Which biaxial strain in the (001) plane brings the volume per atom of WB4 (Immm) to 8.46 Å³? We accept anything within 0.02 Å³. To find out, we run PBEsol in VASP 6.6.1. Nothing between the listed points is computed. The available settings are -1.5, -0.75, 0, +0.75 and +1.5 %.

First try: -0.75 %. That gives 8.36 Å³. The value came out too low. What we know is that stretching a crystal usually gives it more volume. So +0.75 % is the sensible next step. It gives 8.58 Å³.

From a straight line through the last two runs, the target sits at roughly -0.07 %. Running at 0 %, the closest option, gives 8.47 Å³. That result falls inside the tolerance. The search ends here, with three runs in total.